The task is to find the biaxial strain in the (100) plane at which Cu3PSe4 (Pmn2_1) has a mean nearest-neighbour distance of 2.313 Å, within 0.001 Å. For this, calculations are made with PBEsol in VASP. It should be kept in mind that runs are possible at -1, -0.5, 0, +0.5 and +1 % and at no other settings.

A value of 2.321 Å is found in the first run, which is made at +1 %.

The result obtained so far is too high. This can be corrected by using the fact that stretching a crystal usually moves its atoms apart. On that basis +0.5 % is chosen, giving 2.317 Å.

From the last two runs, a straight line gives about 0.00 % for the target. The closest available setting, 0 %, is chosen, and 2.312 Å is found.

The result is close enough to the target, 2.313 Å, and no further runs are needed. In total, three runs were made.